This search asks which biaxial strain in the (0001) plane gives Si3GeO8 (R-3) a band gap of 5.3 eV, to within 0.1 eV. Each step is an HSE06@PBE calculation in GPAW. Before these calculations, PBEsol relaxes the crystal structures. Each candidate setting must come from this list: -1.5, 0, +1.5 and +3 %.

We start at 0 % and obtain 4.7 eV. That is too low, and one run does not show which way to go, so we try +3 %. It gives 3.6 eV.

Drawing a straight line through the two latest points puts the target near -1.6 %. At -1.5 %, the nearest setting we can use, the value is 5.3 eV. This one is within the tolerance, and the search finishes.